## Effective electron mass across crystals of four elements: searching for a target value

Out of 16 crystals of four elements, the goal is one with an effective electron mass of 1.31 mₑ, within 0.03 mₑ. Candidates are calculated one after another with LDA in PySCF 2.15.1. The crystal structures were relaxed beforehand with PBEsol, not with the method used for these values. Earlier calculations give the following band gaps for the candidates:

```
candidate    structure  band gap (eV)
La2LuYO6          P3m1           3.42
K2PdBr3Cl         Amm2           1.10
Cs4SnTeS3         Imm2           1.63
RbPbI2Br        P4/mmm           1.12
K2PdBrCl3         Amm2           1.22
Cs2AgPCl6        Fm-3m           0.60
Al2InSb2As       I-4m2           0.38
Cs2AgSbCl6       Fm-3m           0.97
Cs4SnTeS3           Cc           1.47
Cs3BiSbBr9        P3m1           2.06
Cs2AgAsCl6       Fm-3m           0.92
Sc2AlGaN4         P3m1           2.72
Ba2AlSbO6        Fm-3m           1.23
Al3GaSb2As2      P-4m2           0.72
Cs2LaAgCl6       Fm-3m           3.31
KZr2BiO6        P4/mmm           1.87
```

Earlier results for crystals of four elements show that those with a larger band gap mostly have a larger effective electron mass. That is a useful guide when choosing the next candidate. Starting with K2PdBrCl3, the result is 0.85 mₑ. That is too low, so the next candidate should have a larger band gap: Sc2AlGaN4, with 2.72 eV. It gives 0.30 mₑ. With Sc2AlGaN4 the value went the wrong way, which shows that the band gap is not the only factor. We are below the target, so I chose La2LuYO6, which has a larger band gap (3.42 eV). The calculation gives 1.30 mₑ. So this crystal is the one, found after three runs.